# The share of Cl replaced by I at which Rb2CdCl4 (I4/mmm) reaches a chosen density

The question was at which share of Cl replaced by I the density of Rb2CdCl4 (I4/mmm) comes to 4.24 g/cm³, within 0.02 g/cm³. I answered it by calculations with PBEsol in GPAW. Runs are possible only at the following settings: 0, 25, 50, 75 and 100 %.

I began at 75 %, which gave 4.18 g/cm³. Since the value was too low and the direction was not yet known, I made a second run at 50 %, obtaining 4.10 g/cm³. The last two runs, joined by a straight line, suggest about 94 %. At 100 %, the nearest setting available, the result was 4.23 g/cm³. With this result the target is met within the tolerance, after three runs.